**Determination of the thickness of a film with (111) faces that gives Cs2GeCl6 (Fm-3m) a specified minimum direct gap**

The aim is to determine at which thickness of a film with (111) faces the minimum direct gap of Cs2GeCl6 (Fm-3m) reaches 2.327 eV, within 0.020 eV. This is addressed with calculations at the LDA level in Quantum ESPRESSO. Calculations are available only at 5.7, 11.4, 17.1 and 22.8 Å.

The first run, at 11.4 Å, gives 2.097 eV. This is below the target. As a single run does not show which direction to take, a second run is made at 22.8 Å. It gives 1.954 eV. The previous step proved to be in the wrong direction. The next run is placed on the other side, at 5.7 Å, and returns 2.324 eV. The value is thus close enough to the target of 2.327 eV, and the search concludes.